At which share of Nb replaced by Hf does the density of Nb3B2 (P4/mbm) reach 13.22 g/cm³, within 0.30 g/cm³? Calculations with mBEEF in VASP 6.6.1 answer this. Calculations are available only at 0, 16.7, 50, 83.3 and 100 %.

The first run, at 50 %, gives 10.75 g/cm³. The result falls short of the target, and one run cannot show the way, so a run at 83.3 % follows. It yields 12.33 g/cm³.

Right direction, too short a step. The next run, further on at 100 %, gives 13.11 g/cm³. This meets the target within the tolerance, and no further runs are needed.